Adjusting biaxial strain in the (001) plane to reach a target volume per atom in CoNi2PdSi8 (Cm)

At which biaxial strain in the (001) plane does the volume per atom of CoNi2PdSi8 (Cm) reach 13.380 Å³, within 0.020 Å³? Calculations with r2SCAN in VASP answer the question. Calculations are available only at -1.6, -0.8, 0, +0.8 and +1.6 %.

The first run, at 0 %, gives 13.467 Å³.

So far the value is too high. It is known that stretching a crystal usually gives it more volume, and this points to -0.8 % as the next setting. The calculation there gives 13.374 Å³.

Since the value is now within the tolerance, no further runs are needed. The search took two runs in all.